Which biaxial strain in the (0001) plane puts the band gap of ScAuO2 (P6_3/mmc) at 1.68 eV, allowing 0.01 eV either way? Runs with LDA in FLEUR MaX-R8.1 provide the answer. The atomic positions and cells come from an earlier relaxation with PBEsol. The calculations could be run only at -1, -0.5, 0, +0.5 and +1 %.

We start at 0 %. The result is 1.82 eV. The value is too high. One run cannot tell us the direction, so we try +0.5 % next. The result is 1.87 eV. By a linear estimate, the target lies near -1.40 %. The next run uses the closest setting, -1 %. It returns 1.68 eV. This meets the target closely enough, and the search ends.

The table below lists every run described above, in the order in which it was made.

| strain (%) | band gap (eV) |
|---|---|
| 0 | 1.82 |
| 0.5 | 1.87 |
| -1 | 1.68 |